To find a crystal with a Debye temperature of 578 K, within 10 K, candidates from a set of 11 crystals of four elements are calculated one by one. The calculations use PET-OMAD-S+D3(BJ) in UPET.

The table below lists the mean nearest-neighbour distance of each candidate, taken from earlier calculations.

<table>
<tr><th>candidate</th><th>structure</th><th>mean nearest-neighbour distance (Å)</th></tr>
<tr><td>In6SbAs3P2</td><td>P31m</td><td>2.575</td></tr>
<tr><td>AlInBiP</td><td>Pm</td><td>2.511</td></tr>
<tr><td>YSc2Al2N5</td><td>Cm</td><td>2.088</td></tr>
<tr><td>Al4Ga3As6N</td><td>R3m</td><td>2.317</td></tr>
<tr><td>Ti2Pt2SiGe</td><td>P-4m2</td><td>2.513</td></tr>
<tr><td>LiInW2O8</td><td>P2</td><td>1.882</td></tr>
<tr><td>Al5SbAs2P2</td><td>I-4m2</td><td>2.419</td></tr>
<tr><td>Mg2ZnCdS4</td><td>P3m1</td><td>2.385</td></tr>
<tr><td>Zn2BeSeS2</td><td>I-4m2</td><td>2.229</td></tr>
<tr><td>YScInN3</td><td>Imm2</td><td>2.267</td></tr>
<tr><td>Y2ScGaN4</td><td>P2/m</td><td>2.234</td></tr>
</table>

Within crystals of four elements, previous results show an opposite trend between the two properties: as the mean nearest-neighbour distance increases, the Debye temperature mostly decreases. The next candidate is chosen with this in mind.

The first candidate is AlInBiP, and its Debye temperature comes out as 203 K. Too low, so the next choice is YSc2Al2N5, whose mean nearest-neighbour distance is smaller (2.088 Å). The result is 817 K. By a linear estimate from the last two results, the target corresponds to a mean nearest-neighbour distance near 2.253 Å. The closest remaining candidate is YScInN3 (2.267 Å), which yields 584 K. This is the crystal that was looked for, found after three runs.